Goal: find, among 11 crystals that contain zinc, a crystal with a band gap of 0.86 eV, within 0.08 eV. We run rev-vdW-DF2 in VASP 6.6.1 on one candidate at a time. All structures had already been relaxed with r2SCAN before these calculations. Here's the mean atomic mass of each candidate, which we already know:

```
candidate	structure	mean atomic mass (u)
Zn3SO2	Cmc2_1	43.37
ZnAg2O4	I4_1/a	49.30
ZnSe	rock salt	72.18
ZnCu2SnSe3S	Cm	72.52
ZnPbSeS	P4/mmm	95.90
ZnPbS2	P3m1	84.17
BaZnF4	Cmc2_1	46.45
Zn2SeS	C2/m	60.45
ZnS	P6_3mc	48.72
ZnAg2SnSe3S	Cm	83.60
ZnAu2O4	I4_1/a	74.76
```

Earlier results for crystals that contain zinc show that those with a higher mean atomic mass mostly have a smaller band gap. We can use that to guide the choice.

First up is ZnPbSeS: 0.00 eV. Since the result is below the target, we pick ZnPbS2 with its lower mean atomic mass of 84.17 u. That gives 0.80 eV. So this is the crystal we were looking for.